**Setting biaxial strain in the (0001) plane to reach a chosen density in TaNb3V2N6 (P3m1)**

For TaNb3V2N6 (P3m1), the question is which biaxial strain in the (0001) plane yields a density of 8.511 g/cm³, within 0.020 g/cm³. The answer is sought through PBE calculations performed with VASP. The runs were restricted to -0.75, 0, +0.75 and +1.5 %, and no other settings can be evaluated.

Starting at 0 %, the value obtained is 8.733 g/cm³. At this stage the result is too high. It is known that stretching a crystal usually lowers its density. The search therefore moves to +0.75 %, where the value is 8.625 g/cm³.

A straight line through the last two runs reaches the target at about +1.54 %. The nearest available setting, +1.5 %, gives 8.518 g/cm³. This lies within the tolerance, and the search ends here.